The task is to find the pressure at which the band gap of NaN3 (R-3m) reaches 4.23 eV, within 0.03 eV. Each run is an r2SCAN calculation in VASP 6.6.1. Runs are available only at the following settings: 0, 2.5, 5, 7.5 and 10 GPa.

Starting at 2.5 GPa, the run returns 4.29 eV.
The result lies above the target. To find the direction, a second run at 5 GPa is needed, and it gives 4.16 eV.
Between 2.5 GPa and 5 GPa the result passes the target of 4.23 eV, but both values stay outside the tolerance and no further setting is available. The best result is 4.29 eV, at 2.5 GPa. A straight line through the two results reaches the target at about 3.7 GPa.